Question: which of these 13 crystals that contain selenium reaches a density of 6.048 g/cm³, within 0.080 g/cm³? I answer it by calculating candidates one by one with MACE-MPA-0+D3(BJ) in MACE. The table lists the mean atomic mass, which I already have for all candidates.

```
candidate,mean atomic mass (u)
Rb2Pd3Se4 (Fddd),90
MgZnSe2 (P-6m2),62
GaInSe2 (P-6m2),86
HfSn3Se3S5 (Pm),78
Sb2Te2Se (R-3m),116
MoTeSe (P-3m1),101
Mo2SeS3 (P2_1/m),61
AsSe (P-3m1),77
Mg4Te3Se (P3m1),70
Bi4Se3SCl4 (Pm),104
As2Te2Se (R-3m),97
Cd8Te5Se3 (Pm),111
K2NaNb3Se9 (P3m1),73
```

In earlier results for crystals that contain selenium, the density is mostly higher when the mean atomic mass is higher. This tells me which candidate to try.

First I calculate GaInSe2: 5.258 g/cm³.

The result is below the target. Next I try MoTeSe, whose mean atomic mass is higher (101 u), and obtain 7.452 g/cm³.

A straight line through the last two results puts the target at a mean atomic mass of about 91 u. Of the crystals left, Rb2Pd3Se4 comes nearest (90 u), and it gives 5.716 g/cm³.

The straight line through the last two results crosses the target at a mean atomic mass of about 92 u. I therefore calculate As2Te2Se (97 u), which gives 6.094 g/cm³.

That matches the target of 6.048 g/cm³ within the tolerance, so I stop here.